Target density: candidates from crystals of space group P-6m2

Aim: find among 12 crystals of space group P-6m2 one whose density is 6.49 g/cm³, within 0.30 g/cm³. Candidates are run one by one with PET-OMAD-S in UPET 0.3.1. Below, for each candidate, is its mean atomic mass, which is known beforehand.

| candidate | mean atomic mass (u) |
|---|---|
| Sc7Ti | 45 |
| Sc2TaBiN4 | 67 |
| TaNb2C3 | 67 |
| AlGaAsN | 46 |
| MgBe7 | 11 |
| Zr3HfAlN3 | 65 |
| Ti4AlInN2 | 45 |
| ZrGeN2 | 48 |
| Fe2SeS | 56 |
| ZrHf | 135 |
| Ti2P4S | 36 |
| K3Ag3Bi2 | 107 |

Previous results suggest that, for crystals of space group P-6m2, the density is mostly higher where the mean atomic mass is higher. Candidates are picked with this in mind.

A first run on Sc7Ti returns a density of 3.34 g/cm³. Below target, hence a candidate with a higher mean atomic mass: Sc2TaBiN4, with 67 u, giving 9.27 g/cm³. A straight line through the last two results puts the target at a mean atomic mass of about 57 u. Of those left, Fe2SeS (56 u) is nearest, and it gives 7.28 g/cm³. On a straight line through the last two results, the target would lie at a mean atomic mass of roughly 52 u. Among the remaining candidates ZrGeN2 comes closest, with 48 u. It gives 6.51 g/cm³. That matches the target of 6.49 g/cm³. Search closed after four runs.